Goal: the biaxial strain in its plane at which the mean nearest-neighbour distance of GeSb2Te4 (single layer) reaches 2.993 Å, within 0.002 Å. Calculations with PBE in GPAW answer this. Runs are possible only at 0, +1, +2 and +3 %.

The first result, at 0 %, is 2.983 Å.
So far the result is too low, and stretching a crystal usually moves its atoms apart. The search therefore moves to +2 %, giving 3.004 Å.
By a straight line through the last two points, the target lies near +1.0 %. At +1 %, the closest available, the result is 2.994 Å.
This is within tolerance of the target, so the search ends.